## Tuning the density of SrSnSe3 (cubic perovskite) through the pressure

Using the unnamed code at the PBEsol level, I search for the pressure that brings the density of SrSnSe3 (cubic perovskite) to 5.26 g/cm³, with a tolerance of 0.03 g/cm³. I could only run calculations at -2, -1, 0, 0.3, 0.7, 1.5, 3, 5, 7.5 and 10 GPa, so the answer is restricted to these settings.

I begin at 10 GPa, where I find 5.90 g/cm³. At this point my result was too high. It is known that pressure raises the density, so the next setting I chose was 5 GPa, and it yielded 5.55 g/cm³.

A linear estimate from the last two points gives about 0.86 GPa. I therefore run at 0.7 GPa, the nearest available setting, and get 5.18 g/cm³. The last two runs, joined by a straight line, put the target at roughly 1.63 GPa. At 1.5 GPa, the nearest available setting, I find 5.26 g/cm³. This is close enough to 5.26 g/cm³ to meet the tolerance, and I stopped there.